Matching a wanted maximum zone-centre phonon frequency without LO shift within a set of crystals with the half-Heusler structure

The aim is to find, among 9 crystals with the half-Heusler structure, a crystal whose maximum zone-centre phonon frequency without LO shift is 333.76 cm⁻¹ to within 4.00 cm⁻¹. Candidates are calculated one after another using PBEsol in the unnamed plane-wave code.

For each candidate, the bulk modulus has already been calculated. These values are as follows.

```
candidate,bulk modulus (GPa)
PdPtSi,207.26
NbNiSi,192.10
HfNiSi,166.58
TaNiSi,202.83
AlCuAu,121.42
CaCuBi,54.80
ScPtSb,125.16
VNiSi,184.57
PtIrSi,259.76
```

In earlier results for crystals with the half-Heusler structure, the bulk modulus and the maximum zone-centre phonon frequency without LO shift mostly rise together, so that a higher bulk modulus tends to accompany a higher maximum zone-centre phonon frequency without LO shift. This informs the choice of candidate. PtIrSi is calculated first. Its maximum zone-centre phonon frequency without LO shift is 368.95 cm⁻¹. Being too high, the last result points to a lower bulk modulus. PdPtSi, with 207.26 GPa, is calculated next and gives 331.13 cm⁻¹. With this result inside the tolerance, the crystal is identified and the search stops.